This experiment searches 9 crystals that contain mercury for a maximum zone-centre phonon frequency without LO shift of 346.06 cm⁻¹, with a tolerance of 6.00 cm⁻¹. The maximum zone-centre phonon frequency without LO shift of each candidate is obtained separately with Stillinger-Weber in LAMMPS.

The candidates and their bulk modulus, as obtained in earlier calculations, are set out below.

```
candidate          bulk modulus (GPa)
Zn2HgSe3 (Imm2)                 59.72
Hg6Te3SeS2 (Cm)                 49.99
Cd4HgSe5 (Cm)                   53.16
Hg5Te3Se2 (Cm)                  45.71
ZnHg2Te2S (Imm2)                55.06
Hg6TeS5 (P3m1)                  63.20
Zn3HgSe2S2 (Pmm2)               76.08
HgCdSe2 (R3m)                   52.58
Hg6SeS5 (P3m1)                  65.38
```

The choice is guided by earlier results for crystals that contain mercury: in most of them, a higher bulk modulus is accompanied by a higher maximum zone-centre phonon frequency without LO shift.

The search starts with Cd4HgSe5, which gives 255.31 cm⁻¹. This is too low, so a crystal with a higher bulk modulus is taken next: Hg6TeS5, with 63.20 GPa. It gives 344.65 cm⁻¹. This crystal is therefore the one sought, and no further candidates are examined.